# Search over biaxial strain in the (010) plane for a target volume per atom of W3MoSe8 (Pmm2)

Calculations with PBE+D3(BJ) in GPAW 26.7.0 were used to find at which biaxial strain in the (010) plane the volume per atom of W3MoSe8 (Pmm2) came to 20.442 Å³, within 0.060 Å³. The settings open to the runs were limited to -2, -1, 0, +1 and +2 %.

The search began at 0 %, which gave 19.777 Å³. The last value was too low. The next setting, +1 %, was taken from the side indicated by the fact that stretching a crystal usually gives it more volume, and the run gave 20.098 Å³. The straight line through the two latest points met the target at about +2.1 %. At +2 %, the nearest available setting, the result was 20.421 Å³. This met the target within the tolerance. In all, three runs were made.